Searching among crystals of space group Fm-3m for a chosen mean nearest-neighbour distance

Among 13 crystals of space group Fm-3m, I looked for one with a mean nearest-neighbour distance of 2.0319 Å within 0.0400 Å, calculating the mean nearest-neighbour distance with AM05 in SIESTA for one candidate at a time. The table below gives the known mean atomic mass of every candidate.

```
candidate  mean atomic mass (u)
Mg2TaAlO6                  35.3
Ba2ZrHfO6                  64.0
Cs2PtBr6                  104.5
Cs2CrF6                    48.0
NaAsF6                     26.5
NaNF6                      18.9
NaPF6                      21.0
Ba2TiSnO6                  53.7
NaSbF6                     32.3
Cs2SnBr6                   96.0
RbKCd2F6                   46.3
TaAlPb2O6                  71.8
Ba2TiNbO6                  51.1
```

Within crystals of space group Fm-3m, earlier calculations show that the mean nearest-neighbour distance mostly rises together with the mean atomic mass, such that a higher mean atomic mass means a larger mean nearest-neighbour distance. The search followed this trend.

My first calculation was for NaPF6, giving 1.7182 Å.

With the result too low, I selected RbKCd2F6, which has a higher mean atomic mass of 46.3 u. It yielded 2.4041 Å.

Drawing a straight line through the two most recent points, I expect the target at a mean atomic mass of roughly 32.6 u. I therefore calculated NaSbF6, whose mean atomic mass of 32.3 u is the closest left, and obtained 1.9731 Å.

A linear estimate from the last two results places the target near a mean atomic mass of 34.2 u. The nearest remaining candidate is Mg2TaAlO6, with 35.3 u, which gave 2.0267 Å.

This agrees with 2.0319 Å within the tolerance, so no further candidates needed to be examined.